# Screening crystals of space group P-3m1 that contain sulfur for a target elastic constant C11

Among 12 crystals of space group P-3m1 that contain sulfur, we look for one with an elastic constant C11 within 3 GPa of 93 GPa. Calculations with PET-OMat-S in UPET are run for one candidate at a time.

Earlier calculations give the mean nearest-neighbour distance of each candidate, as listed in the table below.

```json
[
  {"candidate": "Cs2BaTiS4", "mean nearest-neighbour distance (Å)": 2.977},
  {"candidate": "Pb3SeS2", "mean nearest-neighbour distance (Å)": 3.031},
  {"candidate": "Bi2SbS3", "mean nearest-neighbour distance (Å)": 2.933},
  {"candidate": "Ti4BS2N", "mean nearest-neighbour distance (Å)": 2.265},
  {"candidate": "MgPb2Se2S", "mean nearest-neighbour distance (Å)": 2.896},
  {"candidate": "KIrS2", "mean nearest-neighbour distance (Å)": 2.612},
  {"candidate": "MnZnS2", "mean nearest-neighbour distance (Å)": 2.577},
  {"candidate": "Zn2SnS3", "mean nearest-neighbour distance (Å)": 2.632},
  {"candidate": "SrAg2S2", "mean nearest-neighbour distance (Å)": 2.734},
  {"candidate": "Nb2GaAsS4", "mean nearest-neighbour distance (Å)": 2.516},
  {"candidate": "MgSn2Se2S", "mean nearest-neighbour distance (Å)": 2.859},
  {"candidate": "Sn3SeS2", "mean nearest-neighbour distance (Å)": 2.946}
]
```

Among crystals of space group P-3m1 that contain sulfur, a larger mean nearest-neighbour distance mostly goes with a lower elastic constant C11, according to earlier results. We use this to choose the next candidate.

First, MnZnS2 is calculated. The result is 119 GPa.

Since the value is too high, we choose Zn2SnS3, whose mean nearest-neighbour distance is larger, at 2.632 Å. Its result is 102 GPa.

The result is above the target. We therefore turn to a crystal with a larger mean nearest-neighbour distance, namely SrAg2S2 (2.734 Å), and obtain 92 GPa.

No further crystals need to be checked, since this one is within the tolerance of the target.